**PtSn (NiAs type): elastic constant C12 controlled by pressure**

A series of PET-OMAD-S calculations with UPET was used to identify the pressure at which the elastic constant C12 of PtSn (NiAs type) comes to 144 GPa, within 2 GPa. Calculations are available only at the following settings: 0, 2, 4 and 6 GPa.

We began at 0 GPa, which yields 118 GPa. A value below the target at the limiting setting restricted the search to the settings on the opposite side. Accordingly, 2 GPa was chosen for the second run, and it gave 131 GPa. The straight line through the last two points meets the target at roughly 4.0 GPa. We therefore ran 4 GPa, the nearest available setting, and obtained 145 GPa. The tolerance is thus satisfied, and the search terminates after three runs.